Which strain along [010] under uniaxial stress gives W3MoSe6S2 (Pm) the minimum direct gap we want?

At which strain along [010] under uniaxial stress does the minimum direct gap of W3MoSe6S2 (Pm) reach 1.15 eV, within 0.01 eV? I answer this with LDA calculations in GPAW 26.7.0. All calculations start from structures relaxed with another method, PBE+D3(BJ). Runs are available at -1.5, 0, +1.5 and +3 % and at no other setting.

My first run, at -1.5 %, gives 1.06 eV.

Because the first setting was already the last one available in its direction, a value that is too low leaves me with one side to search. I pick +1.5 % and obtain 1.15 eV.

The result lies within the tolerance, so I am done after two runs.